Finding the biaxial strain in the (11-20) plane that gives ZnS (wurtzite) a chosen minimum direct gap

The task is to find the biaxial strain in the (11-20) plane at which the minimum direct gap of ZnS (wurtzite) reaches 2.512 eV, within 0.005 eV. We answer this with PBE+D3 calculations in SIESTA 5.4.2. Calculations are available only at the following settings: -3.6, -2.4, -1.2 and 0 %.

We start at -3.6 % and obtain 2.549 eV. With the first result too high and the first setting already at the edge of the range, there is only one direction left to search. Running -2.4 % next gives 2.542 eV.

We moved in the right direction but are not there yet. Going further, to -1.2 %, gives 2.509 eV. This meets the target within the tolerance, and the search is complete after three runs.